Finding a target minimum direct gap among crystals that contain carbon

To find a crystal with a minimum direct gap of 1.00 eV, within 0.10 eV, candidates from a set of 12 crystals that contain carbon are calculated one by one. The calculations use PBE in CP2K.

Previous calculations provide the mean nearest-neighbour distance of each candidate. They are summarised in the table below.

| candidate | structure | mean nearest-neighbour distance (Å) |
|---|---|---|
| Sc2CO | R3m | 2.0998 |
| Sc3C2Cl | P-3m1 | 2.3550 |
| TiSi2C3 | I-4m2 | 1.9253 |
| Lu3C2I | P-3m1 | 2.5454 |
| Rb2CO3 | P6_3/mcm | 1.8694 |
| Al2CS | R3m | 2.0388 |
| GeC | wurtzite | 1.9984 |
| Si5GeC6 | P31m | 1.9000 |
| MgB2C2 | Pnnm | 1.7331 |
| Si5C2 | Imma | 1.8835 |
| CO2 | Pna2_1 | 1.3951 |
| TiSi2CO8 | P3 | 1.5419 |

Within crystals that contain carbon, previous results show an opposite trend between the two properties: as the mean nearest-neighbour distance increases, the minimum direct gap mostly decreases. The next candidate is chosen with this in mind.

1. First, TiSi2CO8 is calculated. Its minimum direct gap is 3.72 eV.
2. To bring the result down, the search picks a crystal with a larger mean nearest-neighbour distance: TiSi2C3 (1.9253 Å). It gives 0.94 eV.

This crystal fits the search, and no further candidates are needed.